Which pressure brings the volume per atom of Sr2ZrRuO6 (I4/m) to 13.20 Å³, within 0.02 Å³? Calculations with SevenNet-0, carried out in SevenNet, settle this. Runs are possible at 0, 1.5, 3 and 4.5 GPa and at no other setting.

Starting at 0 GPa, we obtain 13.46 Å³. The current value is too high. Since pressure lowers the volume per atom, the setting should move accordingly. The next run uses 1.5 GPa. Its value is 13.33 Å³. By a linear estimate, the target lies at about 3.0 GPa. The closest setting we can use is 3 GPa, which gives 13.21 Å³. The tolerance is satisfied. The search therefore ends.